For Ta3VN4O4 (Cm), which strain along [010] under uniaxial stress gives a volume per atom of 12.844 Å³, within 0.020 Å³? Each run is an r2SCAN calculation in VASP 6.6.1. The set of possible settings is fixed. It consists of -3, -1.5, 0, +1.5 and +3 %.

First run: -1.5 %, giving 12.914 Å³. Because stretching a crystal usually gives it more volume and the current value is too high, the next setting to try is -3 %. This yields 12.836 Å³. At -3 % the value is 12.836 Å³. The target is met after two runs. For exactly 12.844 Å³, interpolation gives about -2.85 %.